To find a crystal with a minimum direct gap of 0.7 eV (within 0.1 eV) among 11 films that contain boron, I ran r2SCAN calculations in VASP 6.6.1, one candidate after another.

Here are the mean nearest-neighbour distances of the candidates, as known from previous calculations:

| candidate | crystal structure | film | mean nearest-neighbour distance (Å) |
|---|---|---|---|
| BSbO4(100) | I-4 | 4.8 Å | 1.4981 |
| B5Sb2AsP2(11-20) | R3m | 3.4 Å | 1.9499 |
| TlBS3(010) | P2_1/c | 11.8 Å | 2.1577 |
| GaBP2(11-20) | R3m | 3.5 Å | 1.9751 |
| B3P2N(100) | Imm2 | 6.0 Å | 1.6404 |
| Al2BAs3(010) | Imm2 | 5.7 Å | 2.2500 |
| NaBF4(001) | Cmcm | 10.4 Å | 1.5479 |
| B3AsP2(11-20) | P3m1 | 6.5 Å | 1.9313 |
| B5SbAs4(11-20) | R3m | 6.9 Å | 2.0492 |
| Al2InBP4(11-20) | P3m1 | 9.4 Å | 2.2135 |
| B3SbAs2(010) | Imm2 | 10.5 Å | 2.0956 |

Past results for films that contain boron show the mean nearest-neighbour distance and minimum direct gap moving in opposite directions for the most part, with a larger mean nearest-neighbour distance generally meaning a smaller minimum direct gap. That shaped the order of the search. The first candidate was B5Sb2AsP2(11-20), with a minimum direct gap of 1.6 eV. With the result too high, I turned to B5SbAs4(11-20), which has a larger mean nearest-neighbour distance (2.0492 Å), and obtained 1.0 eV. Drawing a straight line through the two latest results gives about 2.0988 Å for the mean nearest-neighbour distance. B3SbAs2(010), at 2.0956 Å, is the nearest of the remaining crystals, and its result was 1.4 eV. The result for B3SbAs2(010) moved away from the target, against the rule of thumb, so the mean nearest-neighbour distance is clearly not all that counts. Being above the target, this pointed towards a larger mean nearest-neighbour distance, so I took TlBS3(010) next, with a mean nearest-neighbour distance of 2.1577 Å, and got 2.4 eV. With TlBS3(010) the search went backwards, despite the rule of thumb, so the mean nearest-neighbour distance evidently isn't everything. With the result too high, I turned to Al2BAs3(010), which has a larger mean nearest-neighbour distance (2.2500 Å), and obtained 0.6 eV. This crystal fits the target, so no further candidates needed checking.